Calculations with rigid-ion Morse in LAMMPS are used to track down the biaxial strain in the (001) plane at which the mean nearest-neighbour distance of SrCaTi2O6 (I-42m) comes to 2.0834 Å, allowing a margin of 0.0005 Å. Because runs can only be performed at -1.6, -0.8, 0, +0.8 and +1.6 %, the question comes down to choosing among these settings.

The search begins at 0 %, where the result is 2.0798 Å. It is known that stretching a crystal usually moves its atoms apart. Since the value found so far is too low, the search shifts accordingly to +0.8 %, where the result is 2.0818 Å. A straight line through the last two runs reaches the target at about +1.44 %. The nearest available setting is +1.6 %, which gives 2.0843 Å. No available setting delivers the target of 2.0834 Å within the tolerance. It lies between the results of the neighbouring settings +0.8 % and +1.6 %, of which +1.6 % is closer at 2.0843 Å. Drawing a straight line between those two results suggests the target would be met at around +1.31 %.